A density of 5.179 g/cm³, to within 0.200 g/cm³, is the aim of a search among 12 crystals that contain arsenic. Candidates are calculated one at a time with PET-OMat-S in UPET. Each candidate is listed below with its mean atomic mass, known in advance.

```
candidate	structure	mean atomic mass (u)
RuSbAs	Pmn2_1	99.3
Ir6GeAs	R-3m	162.6
Ga5As4N	Imm2	66.2
LaAsTe	Pnma	113.8
GdYAs2	R-3m	99.0
Al3Sb2As	I-4m2	66.6
Mg3As2	Pn-3m	44.6
K4Na4SiGe3As8	C2	54.7
GaB2As3	Imm2	52.7
AlSb2As3	P3m1	82.5
MnSnSbAsO8	Cm	41.5
SrCa2AsBr3	P4/mmm	68.9
```

The choice is guided by earlier results for crystals that contain arsenic, in which those with a higher mean atomic mass mostly have a higher density.

A density of 4.851 g/cm³ is obtained for the first candidate, MnSnSbAsO8. The value lies below the target. The next candidate, Mg3As2, has a higher mean atomic mass (44.6 u) and yields 3.074 g/cm³. With Mg3As2, the search moves away from the target despite the rule of thumb, indicating that the mean atomic mass is not all that counts. Further candidates are considered. As the value is too low, Ga5As4N is calculated next, its mean atomic mass being higher at 66.2 u. The result is 5.266 g/cm³. Ga5As4N meets the target with 5.266 g/cm³, after three runs.